To settle which strain along [11-20] under uniaxial stress yields a uniaxial stress of 1.7 GPa for Ga4TeSe3 (P3m1), within 0.2 GPa, a series of PBE+D3(BJ) calculations was run in VASP. Runs are available at -2.4, -1.2, +1.2 and +2.4 % and at no other settings.

To begin with, a run at -1.2 % gives -1.0 GPa. It is known that more stretching needs more tensile stress. Since the value found so far is too low, the search shifts accordingly to +2.4 %, where the result is 1.7 GPa. With that, the target of 1.7 GPa is met within the tolerance, and two runs turned out to be enough.